**Setting the density of CrReS6 (P4/m) by adjusting the pressure**

At what pressure does CrReS6 (P4/m) get a density of 5.27 g/cm³, within 0.03 g/cm³? Calculations with r2SCAN in the unnamed code answer that. Keep in mind that calculations could only be done for 0, 5, 10 and 20 GPa.

First try: 0 GPa, which gives 4.62 g/cm³. Given that pressure raises the density and that the result is too low, 10 GPa is next. That run returned 4.97 g/cm³. Drawing a straight line through the last two points puts the target near 18.6 GPa. At 20 GPa, the closest setting available, the result is 5.25 g/cm³. That matches 5.27 g/cm³ within tolerance, so the search is done.